## Searching among crystals that contain copper for a chosen longitudinal speed of sound

We go through 16 crystals that contain copper one at a time, computing the longitudinal speed of sound with PET-OMat-S in UPET 0.3.1, until one lands within 0.1 km/s of 4.1 km/s. Earlier calculations supply the volume per atom of the candidates. They appear in the following table.

```
candidate        structure  volume per atom (Å³)
CuPdSn8               C222                24.966
VAlCoCu               P4mm                12.379
CoCu                    Cm                11.354
AlCu6Bi               Pmm2                14.377
GaCuSi        half-Heusler                16.201
CuPdSn2              P-3m1                20.039
BaFeCuAs2            I-4m2                21.139
AlCuIrRu              P4mm                13.459
CuAg5Sn2                Pm                18.689
TaAl10Cu               R-3                16.117
CoNi2Cu                R3m                11.018
Ta2Cu               P4/mmm                18.052
AlGaCu        half-Heusler                16.109
Ta2Cu3              I4/mmm                14.413
Y4Ti2MnCuO12           P-1                11.804
AlCu12Sn3            P-6m2                13.949
```

The choice follows a trend from earlier results: in crystals that contain copper, the volume per atom and longitudinal speed of sound mostly move in opposite directions, so a larger volume per atom points to a lower longitudinal speed of sound. The calculation for CuPdSn2, our first pick, gives 3.7 km/s. Since the value is too low, we try Ta2Cu, which has a smaller volume per atom (18.052 Å³). Result: 4.1 km/s. The result meets the target of 4.1 km/s, so this crystal is the answer.